The task is to find, among 12 crystals of space group I4mm that contain carbon, a crystal whose minimum optical phonon frequency is 148.28 cm⁻¹ to within 4.00 cm⁻¹. Each candidate is calculated separately using UPET 0.3.1 with PET-OMAD-S. For every candidate I already have the mean atomic mass, given in this table.

| candidate | mean atomic mass (u) |
|---|---|
| Ti2VCN2 | 31.1 |
| Zr2NbCN2 | 52.6 |
| HfTaNbC3 | 81.4 |
| TaNbWC3 | 82.3 |
| TiTaNbC3 | 59.6 |
| Nb2VCN2 | 46.1 |
| Zr2VCN2 | 45.6 |
| Hf2NbCN2 | 81.7 |
| Ti2NbCN2 | 38.1 |
| HfTaWC3 | 96.6 |
| HfTiNbC3 | 59.2 |
| ZrHf2C2N | 81.0 |

For crystals of space group I4mm that contain carbon, the minimum optical phonon frequency is mostly lower where the mean atomic mass is higher, according to earlier results. This guided my choice.

First I calculated Ti2NbCN2, and the minimum optical phonon frequency is 178.20 cm⁻¹.

Above target, so the next candidate is TiTaNbC3, with a higher mean atomic mass of 59.6 u. It gives 146.05 cm⁻¹.

This crystal is the one that matches the target of 148.28 cm⁻¹, so the search is complete.